We ask at which strain along [110] under uniaxial stress the mean nearest-neighbour distance of Ba2TiSnO6 (Fm-3m) reaches 2.1461 Å, within 0.0020 Å, and answer this with rigid-ion Morse calculations in LAMMPS 22 Jul 2025. Calculations are available only at the following settings: -4.5, -3, -1.5 and 0 %.

The first run, at 0 %, gives 2.1746 Å.

The current value is too high, and the physics offers a clear guide here: stretching a crystal usually moves its atoms apart. Following this, the search turns to −1.5 %, where the value is 2.1602 Å.

Fitting a straight line to the last two results gives an estimate of about −3.0 %. The nearest available choice is −3 %, where the calculation returns 2.1464 Å.

The value falls within the tolerance, and the search stops here, having used three runs.